Calculations with rev-vdW-DF2, performed in VASP for one candidate at a time, are used to find which of 11 crystals that contain oxygen has a density of 7.6 g/cm³ to within 0.2 g/cm³. Known values of the mean atomic mass are listed for each candidate in the table below.

```
candidate  structure  mean atomic mass (u)
Lu2Ge2O5       P-3m1                 63.91
Cu2Br2O         Pmmm                 60.58
MgO        rock salt                 20.15
PdO2       CdI2 type                 46.14
Ba2CdOsO6      Fm-3m                 67.33
VO4             C2/c                 22.99
ZnGa2SiO6      P-6m2                 32.89
PdSe2O5         C2/c                 43.04
NiSbO3          P4mm                 45.69
Zn3GeO4          R3m                 41.60
CdPbO2          C2/m                 87.90
```

In earlier results for crystals that contain oxygen, the crystals with a higher mean atomic mass mostly also have a higher density. The search makes use of this.

The first candidate is VO4, with a calculated density of 3.3 g/cm³.

As the result falls short of the target, the next candidate should have a higher mean atomic mass. Ba2CdOsO6, at 67.33 u, is chosen and yields 7.7 g/cm³.

The search among the crystals is therefore complete, with this crystal meeting the target of 7.6 g/cm³.